Here I try to find, out of 12 crystals of space group I-4, one whose maximum zone-centre phonon frequency without LO shift is 433.5 cm⁻¹ within 20.0 cm⁻¹. Each candidate is calculated separately with PBE in VASP.

I list below the volume per atom of each candidate, as known from earlier calculations.

| candidate | volume per atom (Å³) |
|---|---|
| ZrHfSi2O8 | 9.97 |
| Al4GaP5 | 20.86 |
| ScAl2InN4 | 12.77 |
| Si9Ge | 20.72 |
| ZnGa2Se4 | 25.06 |
| ZnHgSiSe4 | 26.98 |
| BeCdSi2P4 | 19.16 |
| AlGaAg2Se4 | 25.50 |
| AlPO4 | 16.13 |
| Zr2HfSiO8 | 10.88 |
| MgZnCd2S4 | 23.70 |
| AlAsO4 | 17.05 |

Earlier results for crystals of space group I-4 show that those with a larger volume per atom mostly have a lower maximum zone-centre phonon frequency without LO shift. I used this to choose among the candidates.

My first calculation is for BeCdSi2P4 and gives 510.1 cm⁻¹. Since the value is above the target, I choose Si9Ge, whose volume per atom is larger at 20.72 Å³. Its result is 495.0 cm⁻¹. To bring the value down, I pick Al4GaP5, with a larger volume per atom (20.86 Å³), and get 427.5 cm⁻¹. With this result, the search is complete. This is the crystal I was after.